This search looks for the pressure at which Sr2HfSnO6 (P4/mmm) reaches a mean nearest-neighbour distance of 2.193 Å, within 0.003 Å. I ran the calculations with PET-OMAD-S in UPET. Calculations can be carried out at 0, 4, 8 and 16 GPa and at no other setting.

I started at 0 GPa and obtained 2.200 Å. The value so far is too high. Since pressure usually brings the atoms closer together, I moved to 4 GPa, which gave 2.183 Å. I found no setting that gives 2.193 Å within the tolerance. The settings 0 GPa and 4 GPa are adjacent, and their results lie on either side of the target without reaching it. Of the two, 0 GPa comes closest with 2.200 Å. Interpolating linearly, the target would be reached at about 1.6 GPa.